We search 11 crystals that contain hafnium for a basal-plane product of resistivity and mean free path of 17.6 ×10⁻¹⁶ Ω m² within 0.5 ×10⁻¹⁶ Ω m². The basal-plane product of resistivity and mean free path of each candidate is calculated separately with r2SCAN in the unnamed plane-wave code.

Previous calculations give the Fermi velocity of all candidates. They are shown in the following table.

<table>
<tr><th>candidate</th><th>structure</th><th>mean Fermi velocity (×10⁵ m/s)</th></tr>
<tr><td>HfS</td><td>NiAs type</td><td>5.261</td></tr>
<tr><td>HfTiGe2</td><td>P4/mmm</td><td>4.060</td></tr>
<tr><td>LiHf2</td><td>I4/mmm</td><td>4.086</td></tr>
<tr><td>Hf2PC</td><td>R3m</td><td>4.086</td></tr>
<tr><td>HfTaCN</td><td>R3m</td><td>7.825</td></tr>
<tr><td>HfWCN</td><td>P3m1</td><td>3.622</td></tr>
<tr><td>Hf2CN</td><td>R3m</td><td>5.545</td></tr>
<tr><td>HfTaCN</td><td>P4/mmm</td><td>9.238</td></tr>
<tr><td>Hf2AlC</td><td>R-3m</td><td>6.052</td></tr>
<tr><td>HfTiC</td><td>R3m</td><td>3.247</td></tr>
<tr><td>ZrHfCN</td><td>R3m</td><td>8.811</td></tr>
</table>

Earlier results are available for crystals that contain hafnium. They show that the basal-plane product of resistivity and mean free path mostly falls as the Fermi velocity rises, so a higher Fermi velocity points to a smaller basal-plane product of resistivity and mean free path. This guides the selection. For HfS, the first candidate, the basal-plane product of resistivity and mean free path is 19.9 ×10⁻¹⁶ Ω m². This result is too high, so the next candidate should have a higher Fermi velocity. It is Hf2AlC, with a Fermi velocity of 6.052 ×10⁵ m/s, and gives 13.8 ×10⁻¹⁶ Ω m². The last two results, joined by a straight line, point to a Fermi velocity of about 5.559 ×10⁵ m/s. Hf2CN is nearest among those left (5.545 ×10⁵ m/s) and gives 17.2 ×10⁻¹⁶ Ω m². The search ends with Hf2CN, whose value of 17.2 ×10⁻¹⁶ Ω m² meets the target. This required three runs.